From a set of 10 films that contain sulfur, a crystal with an electron affinity of 4.182 eV, within 0.100 eV, is to be found. For this, PBEsol calculations in GPAW 26.7.0 are carried out on one candidate after another.

Values of the band gap from earlier calculations are available for all candidates and are collected below.

\begin{tabular}{lrrr}
\hline
candidate & crystal structure & film & band gap (eV) \\
\hline
Cd2HgSeS2(11-20) & P3m1 & 8.4 Å & 1.198 \\
BPS4(100) & I-4 & 13.2 Å & 2.178 \\
Li2S(110) & antifluorite & 10.1 Å & 3.354 \\
Li3AuS2(010) & Ibam & 16.9 Å & 1.960 \\
SnSeS(110) & – & 8 Å, S at the surface & 0.673 \\
CaS(001) & rock salt & 14.1 Å & 2.288 \\
ZnCd2S3(100) & C2 & 12.0 Å & 1.680 \\
Hg5Te2S3(110) & – & 10 Å, Te at the surface & 0.179 \\
NaHS(100) & P2\_1/m & 11.3 Å & 2.985 \\
NaInS2(11-20) & R-3m & 5.7 Å & 1.421 \\
\hline
\end{tabular}

Earlier results show a trend for films that contain sulfur: those with a larger band gap mostly have a smaller electron affinity. Candidates are chosen with this in mind. The first crystal taken up is SnSeS(110), and its electron affinity is found to be 5.142 eV. Since the value exceeds the target, the next candidate should have a larger band gap. The calculation for ZnCd2S3(100), whose band gap is 1.680 eV, gives 4.342 eV. A straight line through the last two results puts the target at a band gap of about 1.881 eV. Of the remaining candidates, Li3AuS2(010) comes closest (1.960 eV), and it gives 2.119 eV. The search was closed after three runs. The range in which the sought band gap should lie, 1.680 eV to 1.960 eV, was inferred from the accumulated results and the guiding rule. No untried candidate falls within it. The closest result was 4.342 eV, obtained for ZnCd2S3(100).